Out of 8 crystals of space group P4/mmm, we wanted the one whose band gap is 2.84 eV, give or take 0.07 eV. Each candidate was calculated in turn with HSE06, using VASP. Previous calculations provide the formation energy of all candidates, as follows:

| candidate | formation energy (eV/atom) |
|---|---|
| RbMg4As2P | −0.7569 |
| NaSr2AuO4 | −1.8218 |
| Sr2ZrSnO6 | −2.8618 |
| KMg4As2P | −0.7453 |
| CsMg4As2P | −0.7734 |
| TaCo2Ru | 0.0658 |
| LuMgNO | −2.2503 |
| NaMg4As2P | −0.6597 |

A helpful pattern from earlier work on crystals of space group P4/mmm is that those with a higher formation energy mostly have a smaller band gap. We can use that to decide which candidate to try.

The first candidate is RbMg4As2P, and its band gap comes out at 1.91 eV. The value is too low. Going to a lower formation energy leads to NaSr2AuO4 at −1.8218 eV/atom, which gives 3.17 eV. The result is above the target. I therefore moved to a crystal with a higher formation energy, namely CsMg4As2P (−0.7734 eV/atom), which gives 1.97 eV. So the search ends here with no hit. It is worth seeing how that conclusion is reached. The results and the guiding rule together say the wanted crystal should have a formation energy between −1.8218 eV/atom and −0.7734 eV/atom, and when I checked the candidates we had not run yet, none of them fell between those values. The closest result was NaSr2AuO4's, at 3.17 eV.